At what strain along [100] under uniaxial stress does the mean nearest-neighbour distance of BaSrTa2O6 (P4/mmm) reach 2.177 Å, within 0.001 Å? Calculations with PET-MAD-S 1.6 in UPET 0.3.1 answer this. The choice of setting is limited to -1.6, -0.8, 0, +0.8 and +1.6 %.

The first setting tried is +1.6 %. It yields 2.191 Å. The result is too high, and stretching a crystal usually moves its atoms apart. So 0 % is the next setting. It yields 2.187 Å. The last step went the right way, but not far enough. We go further, to −1.6 %, and get 2.177 Å. The target is 2.177 Å, and this result lies within the tolerance. We stop here.